Strain normal to the plane of HfO2 (P2_1/c) as a function of biaxial strain in the (001) plane

This entry tracks a search over biaxial strain in the (001) plane for HfO2 (P2_1/c). The target is a strain normal to the plane of -1.353 % within 0.300 %, and each run uses PBEsol in Quantum ESPRESSO 7.5. Available settings for the runs: -3, -1.5, +1.5 and +3 %, and no others.

A first run is made at -1.5 % and gives 1.488 %.

Result too high at this point. It is known that a crystal that is stretched in a plane usually gets thinner across it. Following that, +1.5 % was tried and gave -1.311 %.

That is within tolerance, so the search stops here.